We sought the crystal among 10 crystals of space group Pnma that contain phosphorus whose formation energy is -1.1118 eV/atom, within 0.0200 eV/atom. The formation energy was calculated for one candidate at a time with PBEsol in GPAW.

For each candidate, the volume per atom has been calculated previously. The values are collected below.

| candidate | volume per atom (Å³) |
|---|---|
| WP | 14.31 |
| ZrP2 | 16.22 |
| MoP | 14.18 |
| Rh2P | 13.14 |
| FeP | 11.09 |
| MnP | 11.57 |
| CrP | 11.79 |
| ZrRuP | 14.95 |
| ZrVP | 14.93 |
| NbP | 15.85 |

For crystals of space group Pnma that contain phosphorus, earlier results indicate that the formation energy is mostly lower where the volume per atom is larger. The choice of candidates follows this trend.

The first candidate was NbP, with a formation energy of -0.9654 eV/atom. With the result above the target, we turned to ZrP2, whose volume per atom of 16.22 Å³ is larger. It yielded -1.1125 eV/atom. It is therefore the crystal that was looked for. The search required two runs.